Goal: an electronic permittivity of 4.09 for Ge3SnO8 (P2), within 0.04, by choosing the share of Ge replaced by Si. Method: PBEsol, run in VASP 6.6.1. Only the settings 0, 33.3, 66.7 and 100 % are open to us.

First run: at 33.3 %, the result is 4.36. The value lies above the target. One point does not fix the direction. So we try 66.7 % next, which gives 4.07. This meets the target within the tolerance. The search took two runs.